The question here is at which biaxial strain in the (0001) plane the mean nearest-neighbour distance of MgAl2O4 (R3m) reaches 1.872 Å, within 0.001 Å. Calculations with PBE in VASP 6.6.1 are used to answer it. Within this work, runs are possible at -1.5, -1, -0.5 and 0 % and at no other settings.

With −0.5 % as the first setting, the result is 1.876 Å. It is known that stretching a crystal usually moves its atoms apart. With the present value too high, the next run therefore uses −1.5 %, which yields 1.868 Å.

The last two runs, joined by a straight line, place the target at about −1.00 %. At −1 %, the nearest setting to that, the result is 1.872 Å. This is within the tolerance, so the search ends here.